### Picking one of the crystals of space group Imm2 to match a band gap

Among 12 crystals of space group Imm2, I searched for a band gap of 1.726 eV within 0.070 eV, running r2SCAN in VASP 6.6.1 for one candidate at a time. Known formation energies from earlier calculations, per candidate:

```
candidate    formation energy (eV/atom)
Al2InAsP2                        -0.590
GePb5C4                           1.208
GaB2Sb2As                         0.108
NbIrRu2O8                        -1.591
Al3Ga2Sb5                        -0.244
HfSi2SnO8                        -2.746
ZrHf3NbC3N2                      -1.434
Au2GeSe3                         -0.047
W5MoN6                           -0.226
Cd4HgTe5                         -0.488
Cd5TeSe3S                        -0.709
Zn2CdWO6                         -1.603
```

Earlier results for crystals of space group Imm2 show that those with a higher formation energy mostly have a smaller band gap. That guides the choice here.

NbIrRu2O8 first: 0.000 eV.

That is below target. Next is HfSi2SnO8, with a lower formation energy of -2.746 eV/atom. Result: 3.728 eV.

That is above target. Next is Zn2CdWO6, with a higher formation energy of -1.603 eV/atom. Result: 1.714 eV.

That is close enough to 1.726 eV to be within the tolerance, so this crystal is the one sought.